**Identification of a crystal with a given formation energy among crystals of space group Cmcm**

The aim is to identify, among 15 crystals of space group Cmcm, a crystal with a formation energy within 0.10 eV/atom of -2.40 eV/atom. The formation energy is obtained with PBEsol in VASP for a single candidate at a time. Previous calculations have established the mean nearest-neighbour distance of all candidates. The values are collected in the table that follows.

| candidate | mean nearest-neighbour distance (Å) |
|---|---|
| Ca3VN3 | 2.0680 |
| CaRhO3 | 2.0496 |
| SiO2 | 1.6118 |
| ZrNi | 2.6176 |
| Ca3Sn2O7 | 2.1047 |
| ZnAl2O4 | 1.9108 |
| NbB | 2.1359 |
| MgSnO3 | 2.0674 |
| WO3 | 1.8211 |
| MgMoO4 | 1.8134 |
| K2FeO3 | 2.0362 |
| VHO2 | 1.5955 |
| CuAuTe | 2.5633 |
| MgSiO3 | 1.8493 |
| LiBi2 | 3.2245 |

For crystals of space group Cmcm, previous results indicate that the formation energy is mostly higher where the mean nearest-neighbour distance is larger. The choice of the next candidate is based on this trend. K2FeO3 is calculated first and gives -1.49 eV/atom. This is too high, so a crystal with a smaller mean nearest-neighbour distance is taken next: SiO2, whose mean nearest-neighbour distance is 1.6118 Å. It gives -2.88 eV/atom. A straight line through the preceding two results points to a mean nearest-neighbour distance of about 1.7584 Å. The candidate nearest this value is MgMoO4 (1.8134 Å), for which -2.37 eV/atom is obtained. Since this result is within the tolerance, the crystal in question is the one looked for.